Goal: find the biaxial strain in the (001) plane at which TiSiO4 (P2) has a minimum direct gap of 5.12 eV (±0.01 eV). All runs used r2SCANh in VASP. The crystal structures used here were relaxed with PBE first. Runs are only available at 0, +1.2, +2.4 and +3.6 %.

The first run, at 0 %, gives 5.21 eV. The value from the first run, at the edge of the available settings, is too high. That leaves one direction only, and +1.2 % gives 5.12 eV. That is within the tolerance, so the search stops here.